**The strain along [100] under uniaxial stress that gives Ti2N2O (Cmc2_1) a chosen mean nearest-neighbour distance**

The task is to find a strain along [100] under uniaxial stress for Ti2N2O (Cmc2_1). At that strain along [100] under uniaxial stress, the mean nearest-neighbour distance should be 1.865 Å, within 0.001 Å. Calculations with vdW-DF in SIESTA answer this. The settings at which a calculation may be performed are restricted to -4.5, -3, -1.5 and 0 %.

The first result is 1.875 Å. It comes from the run at 0 %. So far the result was too high. It is known that stretching a crystal usually moves its atoms apart. That pointed to -1.5 % as the next setting. The run gave 1.871 Å. The result came closer to the target. The next run moves further, to -4.5 %. It yields 1.864 Å. The target is met within the tolerance. That ends the search after three runs.